We want to know the pressure for which the minimum direct gap of Al4Sb2AsP (Pmm2) comes to 0.495 eV within 0.006 eV. Calculations with LDA, carried out in GPAW, will tell us. Only 0, 2, 4 and 8 GPa are available as settings for the runs, and any answer must be chosen from among them.

The first calculation, at 0 GPa, yields 0.606 eV.

Since the first run already sat at an end of the range and came out too high, the search can only move the other way. 4 GPa gives 0.559 eV.

A linear estimate from the last two runs puts the target at roughly 9.4 GPa. The nearest setting available is 8 GPa, which gives 0.492 eV.

This meets the target of 0.495 eV within the tolerance, and the search is complete.